The target is a volume per atom of 17.6 Å³ for PtS (P4_2/mmc), with an accepted deviation of 0.1 Å³. The required pressure is found from a series of r2SCAN calculations in GPAW. Calculations can be performed only at 0, 4, 8 and 16 GPa.

At 16 GPa, a value of 16.9 Å³ is obtained in the first run. So far the result is too low. It is known that pressure lowers the volume per atom. The search is therefore moved to 8 GPa, and 17.7 Å³ is obtained. The target is thereby met within the tolerance, so no further runs are made.